Finding the biaxial strain in the (100) plane that gives Si2GeN4 (Pm) a target volume per atom

Which biaxial strain in the (100) plane brings the volume per atom of Si2GeN4 (Pm) to 11.05 Å³, within 0.02 Å³? The answer is sought with PBE in GPAW. Calculations are available only at the following settings: -2.4, -1.6, -0.8 and 0 %.

The search begins at 0 %, with a result of 11.39 Å³. The value so far is too high. Since stretching a crystal usually gives it more volume, the next run moves to −0.8 %, which gives 11.28 Å³. A straight line through the last two runs reaches the target at about −2.47 %. The nearest available setting is −2.4 %, which gives 11.05 Å³. The target is reached at −2.4 %, with 11.05 Å³, after three runs.